### Finding the pressure at which In5Sb3As2 (R3m) reaches a target lattice parameter c

For In5Sb3As2 (R3m), we searched for the pressure yielding a lattice parameter c of 55.44 Å within 0.04 Å, with each run calculated at the PBE level in VASP. Runs can be carried out only at 0, 0.5, 1 and 2 GPa, with no intermediate settings.

Starting at 0 GPa, we obtain 55.86 Å. It is known that pressure usually shortens the lattice parameters. As the value reached so far is too high, the search moves to the side this points to, where 0.5 GPa gives 55.64 Å. The linear estimate based on the last two runs is about 0.95 GPa, and the closest setting that can be used, 1 GPa, gives 55.43 Å. Since this is within the tolerance, the search is complete after three runs.